In this section I look among 15 crystals that contain magnesium for one whose minimum direct gap is 2.572 eV, to within 0.200 eV. Each candidate was calculated in turn with rSCAN, using GPAW 26.7.0. The geometries come from an earlier relaxation with PBEsol.

The table below gives the mean atomic mass of every candidate, which was known before the search began.

| candidate | mean atomic mass (u) |
|---|---|
| MgZnO2 (R-3m) | 30.42 |
| MgZnO2 (R3m) | 30.42 |
| MgZnCd2Te4 (P3m1) | 103.11 |
| MgCdSe2 (I-42d) | 73.66 |
| Mg3ZnO4 (Pm-3m) | 25.29 |
| NaMgF3 (Cmcm) | 20.86 |
| CaMgO2 (R-3m) | 24.10 |
| Mg4H7F (Amm2) | 10.27 |
| MgZnCdO3 (P3m1) | 41.68 |
| Mg4TeSe3 (P-43m) | 57.72 |
| MgZn2O3 (P-3m1) | 33.84 |
| MgZnAl4O8 (F-43m) | 23.26 |
| MgGeN2 (R3m) | 31.24 |
| MgCdTe2 (I-42d) | 97.98 |
| MgZnO2 (P4/mmm) | 30.42 |

For crystals that contain magnesium, previous results indicate that the minimum direct gap is mostly smaller when the mean atomic mass is higher. This tells me which candidate to take next.

I began with MgZnO2 (R-3m), for which the minimum direct gap comes out as 3.701 eV.

Since the value exceeds the target, the next candidate should have a higher mean atomic mass. I chose MgZnCdO3 (41.68 u) and obtained 1.693 eV.

From the last two results, a linear estimate gives a mean atomic mass of about 36.75 u for the target. The candidate left with the closest mean atomic mass is MgZn2O3 (33.84 u), and it gives 2.604 eV.

This is the crystal I was looking for, so the search ends here, after three runs.